We want to find the biaxial strain in the (0001) plane that brings the density of WMoO4 (P-6m2) to 8.35 g/cm³, give or take 0.02 g/cm³, using PET-OMat-S+D3(BJ) in UPET. Runs can be done at -3, -2, -1 and 0 %, but not at any setting in between or beyond.

A first calculation at 0 % yields 8.23 g/cm³. The value we have is too low, and we know that stretching a crystal usually lowers its density. That points us to -1 %. This run gives 8.34 g/cm³. This lies within the tolerance, and we stop here after two runs.